### Searching films with (10-10) faces for a given ionisation energy

Which of 10 films with (10-10) faces has an ionisation energy of 5.64 eV, to within 0.08 eV? The ionisation energy is calculated with PBE in Quantum ESPRESSO 7.5, one candidate at a time.

Each candidate has a known band gap from earlier calculations. They are as follows.

| candidate | crystal structure | film | band gap (eV) |
|---|---|---|---|
| Zn3Se2S(10-10) | P6_3mc | 6.9 Å | 1.88 |
| BP(10-10) | wurtzite | 16.6 Å | 0.47 |
| HgTe(10-10) | P3_121 | 5.5 Å | 0.20 |
| ScInN2(10-10) | R-3m | 3.8 Å | 0.44 |
| BN(10-10) | wurtzite | 15.5 Å | 3.85 |
| LiCl(10-10) | – | 14 Å, Cl at the surface | 5.78 |
| SiGe3(10-10) | P6_3mc | 7.0 Å, H-capped | 1.03 |
| GeSn(10-10) | P-3m1 | 3.8 Å, H-capped | 0.37 |
| Sc2InN3(10-10) | P-3m1 | 11.2 Å | 0.30 |
| AlN(10-10) | wurtzite | 13.5 Å | 2.68 |

Among films with (10-10) faces, a larger band gap has mostly gone with a higher ionisation energy in earlier results. The search uses this as a guide, within films with (10-10) faces. For BN(10-10), the first candidate, the ionisation energy is 6.44 eV. Too high. The next candidate should have a smaller band gap, so AlN(10-10) (2.68 eV) is tried. It gives 5.63 eV. The crystal matches the target of 5.64 eV, so no further crystals need checking.